### Finding the pressure that gives Al4SbAsP2 (Pmm2) a target lattice parameter c

The target here is a lattice parameter c of 5.5656 Å for Al4SbAsP2 (Pmm2), accepted within 0.0070 Å. Runs at different values of the pressure are calculated with PBE+D3 in CP2K until one meets it. Only the settings 0, 1.5, 3 and 6 GPa can be computed.

The starting point is 0 GPa, and the result there is 5.7031 Å. Because pressure usually shortens the lattice parameters, and the value so far is too high, the workflow moves to 3 GPa. This run gives 5.6279 Å. The last two results define a straight line that reaches the target at about 5.5 GPa. Since the closest setting available is 6 GPa, the next run uses it and gives 5.5632 Å. That is close enough to the target of 5.5656 Å, and the search stops after three runs.